Which of these 8 crystals of the Cu3Au type reaches a density of states near the Fermi level of 0.490 states/eV per atom, within 0.050 states/eV per atom? Candidates are calculated singly with vdW-DF-cx in VASP 6.6.1. Below, mean nearest-neighbour distance for each candidate, taken from earlier calculations.

```
candidate  mean nearest-neighbour distance (Å)
Ti3Au                                     2.84
LaIn3                                     3.34
ZrHg3                                     3.10
Pt3Rh                                     2.75
ZrIr3                                     2.79
Ti3Sn                                     2.91
ZrAl3                                     2.89
Ti3Cu                                     2.78
```

Guide: in earlier results for crystals of the Cu3Au type, the density of states near the Fermi level is mostly lower where the mean nearest-neighbour distance is larger.

The first candidate is Ti3Sn, with a density of states near the Fermi level of 1.471 states/eV per atom. To bring the value down, we choose a larger mean nearest-neighbour distance. LaIn3 has 3.34 Å and gives 0.523 states/eV per atom. This is the crystal sought, found after two runs.